## Finding the biaxial strain in the (001) plane that gives BaCu2O2 (I4_1/amd) a set volume per atom

For BaCu2O2 (I4_1/amd), we search for the biaxial strain in the (001) plane that brings the volume per atom to 16.681 Å³. A result within 0.030 Å³ counts as a match. The method is r2SCAN, and the program is VASP 6.6.1. The runs are limited to 0, +1, +2 and +3 %.

At 0 %, the first run gives 16.489 Å³.

The result was too low, so the setting had to change. From physics, stretching a crystal usually gives it more volume. This points to +1 %, which gave 16.680 Å³.

That is close enough to the target of 16.681 Å³. The search stops here.